# The mean nearest-neighbour distance of Sr3Hf2O7 (I4/mmm) and the strain along [110] under uniaxial stress needed to hit the target

The question was what strain along [110] under uniaxial stress brings the mean nearest-neighbour distance of Sr3Hf2O7 (I4/mmm) to 2.1757 Å, give or take 0.0005 Å. I searched for the answer with PBEsol in VASP. Runs are possible only at -2, -1, 0, +1 and +2 %.

Starting at −2 %, I got a value of 2.1681 Å. The value so far was too low. Since stretching a crystal usually moves its atoms apart, I knew which side to go to, and the next run at 0 % gave 2.1759 Å. Close enough to the target, so I stopped here. Exactly 2.1757 Å should be reached near −0.05 %, interpolating between the results.